## Looking for a target volume per atom among crystals of space group P6_3mc

Here's the question. We have 12 crystals of space group P6_3mc. Which one has a volume per atom of 24.2 Å³, within 0.6 Å³? We calculate the volume per atom with PBE in VASP 6.6.1, one candidate at a time.

For each candidate we already know the mean atomic mass. Here it is:

```
candidate  mean atomic mass (u)
BiAs                      142.0
AlGa2As3                   65.2
AlGa2P3                    43.2
AlGa2Sb3                   88.6
Ge                         72.6
GaIn2As3                   87.4
MgS                        28.2
TiBrF3                     37.0
SnH                        59.9
Mg2BeS3                    25.6
Sr                         87.6
Si5Ge                      35.5
```

For crystals of space group P6_3mc, a higher mean atomic mass mostly goes with a larger volume per atom. That is what earlier results show. So it guides our choice. Let's begin with MgS. We get 23.1 Å³. Too low. So next we want a higher mean atomic mass. That's Si5Ge, at 35.5 u. It gives 20.9 Å³. With Si5Ge we drifted away from the target. So there's more to it than the mean atomic mass. Let's continue. Since the value is too low, the next candidate should have a higher mean atomic mass. We take AlGa2P3, with 43.2 u, which gives 20.9 Å³. Below target. Next is SnH, whose mean atomic mass is higher, at 59.9 u. We get 24.1 Å³. Good. This is the crystal we wanted.